**Finding the biaxial strain in the (001) plane at which Ga3InAs4 (Amm2) reaches a target density**

Problem: for Ga3InAs4 (Amm2), which biaxial strain in the (001) plane brings the density to 5.191 g/cm³ within 0.010 g/cm³? Each trial is a PBEsol calculation in VASP. The available settings are limited to 0, +1.5, +3 and +4.5 %.

Run 1, at +3 %, gives 5.229 g/cm³. So far the result is too high, and stretching a crystal usually lowers its density. This points to +4.5 %, which gives 5.162 g/cm³. No setting meets the tolerance. The target 5.191 g/cm³ lies between the results for the neighbours +3 % and +4.5 %, but neither is close enough. The nearer is +4.5 %, with 5.162 g/cm³, and a straight line between the two reaches 5.191 g/cm³ at about +3.9 %.